At which biaxial strain in the (0001) plane does the volume per atom of Al2O3 (R-3c) reach 8.460 Å³, within 0.010 Å³? We answer this with PBEsol calculations in GPAW. Runs can be performed at -2.25, -1.5, -0.75 and 0 %, but not at any intermediate setting.

Our first run is at 0 % and gives 8.654 Å³.

Given that stretching a crystal usually gives it more volume, we step from a result that is too high to -1.5 %. There we find 8.464 Å³.

This lies within the tolerance, which completes the search.